At which pressure does the Fermi velocity of MnGaNi2 (I4/mmm) reach 4.216 ×10⁵ m/s? A deviation of 0.030 ×10⁵ m/s is allowed. The runs use PBEsol in GPAW. The settings at which a calculation may be performed are restricted to 0, 5, 10 and 15 GPa.

A first calculation at 0 GPa gives 4.342 ×10⁵ m/s. The first value was too high. It came from a setting at the end of the range. Every other setting lies on the same side. We try 5 GPa and get 4.208 ×10⁵ m/s. The value is close enough to the target. No further runs are needed. Exactly 4.216 ×10⁵ m/s lies at about 4.70 GPa. This follows from interpolating between the runs.